The minimum direct gap of MgO (rock salt) as a function of the biaxial strain in the (111) plane

The task is to find the biaxial strain in the (111) plane that brings the minimum direct gap of MgO (rock salt) to 4.62 eV, within 0.02 eV. Each run is a calculation with WC in ABINIT 10.8.3. Runs are possible at -3.6, -2.4, -1.2 and 0 %, and at no other setting.

We begin at -3.6 %. The result is 5.03 eV.

The value from the first run is too high. That run used the outermost setting, so nothing lies further in that direction. We therefore turn to -2.4 %, and obtain 4.90 eV.

The last two runs define a straight line. It meets the target at roughly +0.2 %. The closest setting available is 0 %, with a result of 4.61 eV.

The result is close enough to 4.62 eV. The search is complete after three runs.